Target: volume per atom of 15.21 Å³, tolerance 0.50 Å³. Candidates: 9 crystals that contain magnesium. Method: r2SCAN. Program: VASP. Calculations are made one candidate at a time.

Each candidate is listed with its mean atomic mass, which does not need to be calculated.

```
candidate           mean atomic mass (u)
Mg3Sn (Cu3Au type)                  47.9
MgZn3CdSe5 (R3m)                    72.8
La2MgGeO6 (R-3)                     47.1
MgHgO2 (Pmmn)                       64.2
MgIn2O4 (spinel)                    45.4
Mg2TiGeO6 (Cc)                      26.5
Mg3Zn2CdTe6 (Pm)                    90.1
MgZnO2 (I-42d)                      30.4
Mg3ZnTeSe3 (Imma)                   62.9
```

Among crystals that contain magnesium, a higher mean atomic mass has mostly gone with a larger volume per atom in earlier results. The next candidate is chosen on this basis.

Starting with La2MgGeO6, the calculation yields a volume per atom of 11.72 Å³. To raise the result, MgHgO2 is chosen, whose mean atomic mass is higher (64.2 u). Its value is 12.39 Å³. The value is too low. MgZn3CdSe5, with its higher mean atomic mass of 72.8 u, is calculated next and yields 24.61 Å³. Search terminated without result. From the results so far and the search rule, the sought crystal should have a mean atomic mass between 64.2 u and 72.8 u. None of the untried candidates falls in this interval. Closest value obtained: 12.39 Å³, for MgHgO2.